# How the pressure sets the lattice parameter a of TaNb2VO10 (Pm)

Calculations with PET-OMAD-S, run in UPET, are used to find the pressure that brings the lattice parameter a of TaNb2VO10 (Pm) to 3.7471 Å, allowing 0.0050 Å either way. Any answer has to come from a short list, since runs are available at 0, 1.5, 3, 4.5 and 6 GPa and nowhere in between.

We begin at 0 GPa, which yields 3.8222 Å. So far the value is too high. Since pressure usually shortens the lattice parameters, the next setting to try is 1.5 GPa, which gives 3.7971 Å. A straight line through the last two runs reaches the target at about 4.5 GPa. The nearest available setting is 4.5 GPa, which gives 3.7455 Å. That lies within the tolerance, and no further runs are needed.